The band gap of crystals that contain oxygen and the search for a wanted value

We seek, among 15 crystals that contain oxygen, a crystal with a band gap of 3.1 eV to within 0.1 eV. Each candidate is calculated in turn with LDA, using VASP 6.6.1. Earlier calculations provide the formation energy for every candidate, as collected below.

\begin{tabular}{lrr}
\hline
candidate & structure & formation energy (eV/atom) \\
\hline
Hf4SO7 & P1 & -3.613 \\
AlGa3O6 & R3 & -2.554 \\
BaSrZr2O6 & Imm2 & -3.714 \\
ZrTiGe2O6 & P4/mmm & -2.341 \\
Ba2ZrTiO6 & P4mm & -3.595 \\
HfTiPb2O6 & P4/m & -2.783 \\
TiFeO3 & R3c & -2.506 \\
Ba2Ca2HfTi3O12 & P-4 & -3.572 \\
SrCa3Zn2W2O12 & P1 & -2.854 \\
SnSiO3 & Amm2 & -1.554 \\
NbSbO4 & Cmmm & -2.328 \\
MoTe3O12 & Cmmm & -1.356 \\
Zn2CuO3 & P3m1 & -1.343 \\
SrTiSnPbO6 & Pmm2 & -2.649 \\
Sc2AsO & R-3m & -2.218 \\
\hline
\end{tabular}

Earlier results for crystals that contain oxygen show that those with a higher formation energy mostly have a smaller band gap. This guides the choice among the candidates. A first calculation, for NbSbO4, gives 0.3 eV. Since the result falls short of the target, we turn to a lower formation energy and take BaSrZr2O6, with -3.714 eV/atom, which gives 3.5 eV. On a linear estimate from the last two results, the target corresponds to a formation energy of roughly -3.541 eV/atom. The closest remaining candidate is Ba2Ca2HfTi3O12, at -3.572 eV/atom, which yields 2.0 eV. The value is below the target, and the next candidate is therefore Hf4SO7, whose formation energy of -3.613 eV/atom is lower. Its result is 3.2 eV. This meets the target 3.1 eV within the tolerance, and the search among the crystals concludes after four runs.